The volume per atom of Al2CS (R3m) was to be brought to 15.317 Å³, within 0.060 Å³, by choice of the biaxial strain in the (0001) plane. The runs used PBE in the unnamed code. Only the settings -3.6, -2.4, -1.2 and 0 % were available for the runs.

A first run at -1.2 % gave 15.427 Å³.

The result up to this point was too high, and stretching a crystal usually gives it more volume. The search therefore went on with -2.4 %, which gave 15.129 Å³.

The search stopped here with no setting inside the tolerance. The target, 15.317 Å³, lay between the results of the adjacent settings -2.4 % and -1.2 %, and neither was within the tolerance. Of the two, -1.2 % was closer, with 15.427 Å³. A straight line between the results met the target at about -1.6 %.